To find, among 10 point defects in crystals that contain magnesium, the one with a maximum gap near the Fermi level of 1.38 eV, within 0.04 eV, I calculated the candidates one by one using PBE in SIESTA.

From earlier calculations, the distance to the site's neighbours of each candidate is already known, as the table below shows.

| candidate | crystal structure | defect | mean distance to neighbours (Å) |
|---|---|---|---|
| MgZnSe2 | P6_3mc | 25% Cu | 2.47 |
| NaLaMg4Bi4 | P2/m | 6.25% Te | 3.20 |
| Mg6ZnO7 | R-3m | 4.76% N | 2.17 |
| Mg4SiGeO8 | P3m1 | Sn-doped, cell of 28 atoms | 2.44 |
| Mg2VBr6 | P-31m | 16.7% Se | 2.57 |
| MgZn4Se2S3 | R3m | 16.7% Cl | 2.73 |
| BaMg2Bi2 | P-3m1 | 16.7% Sn | 2.94 |
| MgCd4Se4S | Imm2 | 12.5% As | 2.65 |
| Ba4MgZnAs4 | I222 | 25% Cs | 3.58 |
| MgZnO2 | P3m1 | 12.5% Ga | 1.94 |

The choice was guided by earlier results for point defects in crystals that contain magnesium, where those with a larger distance to the site's neighbours mostly have a smaller maximum gap near the Fermi level.

For BaMg2Bi2 with 16.7% Sn, the first one I calculated, the result was 0.48 eV. This was too low, which called for a smaller distance to the site's neighbours. I chose Mg6ZnO7 with 4.76% N at 2.17 Å, and the result was 2.46 eV. From a straight line through the last two results I estimated a distance to the site's neighbours of about 2.59 Å, and Mg2VBr6 with 16.7% Se, at 2.57 Å, was the closest one still untried. Its result was 0.47 eV. The last two results, joined by a straight line, point to a distance to the site's neighbours of about 2.39 Å. Among the remaining crystals Sn-doped Mg4SiGeO8 is closest, with 2.44 Å, and it gave 1.36 eV. That makes this crystal the one being looked for, and the search stops here.